Among 9 crystals of four elements, the aim is to find one whose longitudinal speed of sound is 3.210 km/s, within 0.200 km/s. Each candidate is calculated in turn with PBEsol using the unnamed code. Earlier calculations give the mean nearest-neighbour distance of each candidate, as listed below.

```
candidate,structure,mean nearest-neighbour distance (Å)
AlIn5As3N3,P3m1,2.292
LiCoIrSi,R-3m,2.361
CsAg2ICl2,P2_1/m,2.766
TaAl5CuW,P4/mmm,2.662
AlGa2Sb2As,C222_1,2.532
HfTiPb2O6,P4/mmm,2.136
Sc2AlIn2N5,R-3m,2.216
TiNbAlC,P-6m2,2.303
Sr3Zr2TiO9,Cmmm,2.118
```

The choice is guided by a trend seen in earlier results for crystals of four elements: those with a larger mean nearest-neighbour distance mostly show a lower longitudinal speed of sound. The search starts with Sc2AlIn2N5, whose longitudinal speed of sound comes out as 7.664 km/s. To bring the value down, a crystal with a larger mean nearest-neighbour distance is chosen: CsAg2ICl2, at 2.766 Å. It gives 1.840 km/s. A straight line through the last two results puts the target at a mean nearest-neighbour distance of about 2.637 Å. Among the crystals left, TaAl5CuW comes nearest, at 2.662 Å, and gives 5.969 km/s. The search ended without a match. Judging by the results so far and the rule that guided the search, the wanted crystal should have a mean nearest-neighbour distance between 2.662 Å and 2.766 Å, but none of the untried candidates falls in that range. The closest result was that of CsAg2ICl2, at 1.840 km/s.